In this section I try to find which of 12 crystals that contain zinc has a formation energy of -1.61 eV/atom to within 0.06 eV/atom, calculating the formation energy of one candidate after another with PBE in Quantum ESPRESSO.

For each candidate, the mean atomic mass is already known, as shown in the table below.

| candidate | mean atomic mass (u) |
|---|---|
| ZnCdTeSe (I-4m2) | 96.09 |
| Ti4ZnGeC2 (P-6m2) | 44.19 |
| MgZnCd2O4 (Pm) | 47.31 |
| Mg3ZnCdO5 (Cm) | 33.07 |
| Zn5TeSeS3 (Imm2) | 62.97 |
| YZn (CsCl type) | 77.14 |
| Zn2Ga2O5 (P6_3/mmc) | 38.91 |
| La2ZnNiO6 (R-3) | 49.79 |
| Zn4SiSnO8 (F-43m) | 38.31 |
| MgZn2CdTeS3 (Pmm2) | 61.41 |
| HfZn4Si2GeN8 (P1) | 42.55 |
| Zn3Be2Te3Se2 (R3m) | 75.49 |

Since earlier results for crystals that contain zinc show that a higher mean atomic mass generally comes with a higher formation energy, this was used as a guide in the search. The first calculation was done for Mg3ZnCdO5, and the result is -2.03 eV/atom. Since the result is too low, I chose a crystal with a higher mean atomic mass next, namely Ti4ZnGeC2 (44.19 u), and it gives -0.73 eV/atom. A linear estimate from the last two results places the target near a mean atomic mass of 36.66 u. Among the candidates left, Zn4SiSnO8 is closest at 38.31 u, and its result is -1.61 eV/atom. This meets the target of -1.61 eV/atom within the tolerance, so the search ends with this crystal after three runs.